**Finding a target transverse speed of sound among crystals that contain silicon**

Target transverse speed of sound: 4.9 km/s, within 0.1 km/s. Candidates: 13 crystals that contain silicon. Calculated one by one, PBEsol, VASP. Each candidate's mean atomic mass is already available. Here it is.

```
candidate   structure  mean atomic mass (u)
CaSiN2          I-42d                    24
Nb2SiS       P6_3/mmc                    61
LiAlSi         P4/nmm                    21
AlSiCN           P3m1                    20
ZrHfSiGeO8        I-4                    42
HfSiGeSnO8      I-4m2                    44
TiSiO4          I-4m2                    23
Si2SnPbO8        Cmmm                    43
CuSiO3            R3c                    28
RuOs3Si4        Im-3m                    98
HfTiSi          P-62m                    85
Ti2PdSi2       P4/mbm                    52
Si3Sn           P-3m1                    51
```

For crystals that contain silicon, a higher mean atomic mass mostly goes with a lower transverse speed of sound. That is from earlier results. We use it to pick the next candidate.

Started with ZrHfSiGeO8. Got 3.8 km/s. This is below the target, so a crystal with a lower mean atomic mass is next: AlSiCN, with 20 u. It gives 6.6 km/s. Linear estimate for mean atomic mass: 33 u. CuSiO3 is closest among those left, with 28 u. Value 3.9 km/s. Linear estimate: mean atomic mass near 25 u. Nearest remaining candidate is CaSiN2, at 24 u. Got 4.8 km/s. CaSiN2 meets the target with 4.8 km/s. Done after four runs.